Which biaxial strain in the (001) plane gives Ge2N2O (Cmc2_1) a minimum direct gap of 4.988 eV, within 0.030 eV, is the question here, and calculations with GLLB-SC in GPAW 26.7.0 settle it. We take the geometries from an earlier relaxation with PBEsol. Only the settings -1.6, -0.8, 0, +0.8 and +1.6 % enter the calculations, so the answer must come from among them.

At +1.6 %, the first calculation yields 4.539 eV. The initial run, at the extreme setting, undershoots. Since nothing lies further out, the search continues inward with 0 %, which returns 4.858 eV. The two most recent runs define a straight line that meets the target at about -0.65 %. The run at -0.8 %, the nearest available setting, gives 4.991 eV. This is within the tolerance of the target value, so the search ends.